### Searching crystals of space group P-4m2 that contain nitrogen for a target lattice parameter a

Search over 12 crystals of space group P-4m2 that contain nitrogen for a lattice parameter a of 2.92 Å within 0.03 Å. Method: PET-OMat-S+D3(BJ) in UPET, one candidate per run. Known mean atomic mass of each candidate:

| candidate | mean atomic mass (u) |
|---|---|
| AlBN2 | 16 |
| Ga2AsN | 57 |
| Ga3InN4 | 48 |
| GaAlN2 | 31 |
| GaInN2 | 53 |
| InAlN2 | 42 |
| YInN2 | 58 |
| ScInN2 | 47 |
| InBN2 | 38 |
| YGaN2 | 47 |
| YScN2 | 40 |
| RbTiCuN2 | 45 |

Guide: for crystals of space group P-4m2 that contain nitrogen, earlier results show a larger lattice parameter a mostly where the mean atomic mass is higher.

The first run, for GaInN2, gives 3.35 Å. Too high, hence InBN2, with mean atomic mass 38 u, which is lower. It gives 2.92 Å. InBN2 meets the target with 2.92 Å, after two runs.